## Tuning the minimum direct gap of BN (P6_3/mmc) by shear strain between [0001] and [1-100]

This search looks for the shear strain between [0001] and [1-100] that brings the minimum direct gap of BN (P6_3/mmc) to 5.831 eV. A deviation of up to 0.010 eV is accepted. All runs use HSE06 in VASP. All calculations start from structures that r2SCAN+rVV10 had already relaxed. Only the settings 0, +1.5, +3 and +4.5 % were available for the runs.

A first calculation at +1.5 % returns 6.000 eV.

The target is lower than this. A second point at +4.5 % is taken to find the direction. It returns 5.833 eV. The result is within the tolerance. No further runs are needed.